Suppose we need the density of CdSnO2 (P4mm) to be 6.7 g/cm³, within 0.1 g/cm³. We find the pressure that achieves this by calculating with PBE+D3(BJ) in VASP 6.6.1 at one setting after another. Only a fixed set of settings is available for the runs, namely 0, 1.5, 3, 4.5 and 6 GPa.

At 6 GPa, the starting point, the calculation yields 7.4 g/cm³.
The result so far is too high. Since pressure raises the density, the next setting should lie on the side that corrects this, so we ran 4.5 GPa, which gave 7.2 g/cm³.
We moved in the right direction but stopped short of the target. Going on to 1.5 GPa gives 6.7 g/cm³.
The value is within the tolerance, which completes the search after three runs.